## The biaxial strain in the (001) plane at which TiSi (Cmmm) attains a given maximum zone-centre phonon frequency without LO shift

Which biaxial strain in the (001) plane brings the maximum zone-centre phonon frequency without LO shift of TiSi (Cmmm) to 352.87 cm⁻¹, within 0.30 cm⁻¹, was established by successive PBE calculations with GPAW. Only the settings -1.5, 0, +1.5 and +3 % can be examined, as the runs are restricted to these values.

A first run at +3 % produces 345.11 cm⁻¹.

With the first run placed at one end of the range of settings and its result too low, the remaining candidates all lay on one side, and the following run, at 0 %, gave 352.71 cm⁻¹.

This is close enough to the target of 352.87 cm⁻¹, and the search ended after two runs.